The task is to find, among 10 crystals that contain nitrogen, a crystal with a band gap of 5.035 eV, give or take 0.070 eV. We compute the candidates one by one with LDA in GPAW 26.7.0. The relaxed structures come from r2SCAN. For all candidates, the mean atomic mass is known in advance:

| candidate | structure | mean atomic mass (u) |
|---|---|---|
| NbMoN2 | P-3m1 | 54 |
| Ti4CrN5 | I4/m | 31 |
| AlGa6InN8 | Cm | 42 |
| TaNbN2 | P-6m2 | 75 |
| ScAlIn2N4 | Cm | 45 |
| YScIn4N6 | Cm | 56 |
| Nb5N6 | P6_3/mcm | 50 |
| GaInN2 | R3m | 53 |
| PNO | Cc | 20 |
| TiTaWN3 | Pm | 76 |

Earlier results for crystals that contain nitrogen show that a higher mean atomic mass mostly goes with a smaller band gap. This guides the choice. First candidate: TaNbN2, with 0.000 eV. That falls short. A lower mean atomic mass should help, so we take PNO with 20 u. It yields 5.000 eV. This is the crystal we wanted. We stop here.